Calculations with PBEsol in the unnamed code are used to determine the share of Tl replaced by Cs at which the effective electron mass of Tl2SnCl6 (Fm-3m) equals 0.519 mₑ, within 0.007 mₑ. Only a limited set of settings is available for the calculations, namely 0, 25, 50, 75 and 100 %.

At 50 %, the calculation yields 0.486 mₑ. A value below the target is obtained, and a second point is needed to see the trend. At 0 %, the result is 0.420 mₑ. From a linear estimate based on the last two results, the target should be reached near 75 %. The run is therefore made at 75 %, the closest setting available, and 0.522 mₑ is obtained. The result agrees with the target within the tolerance, so the search is stopped after three runs.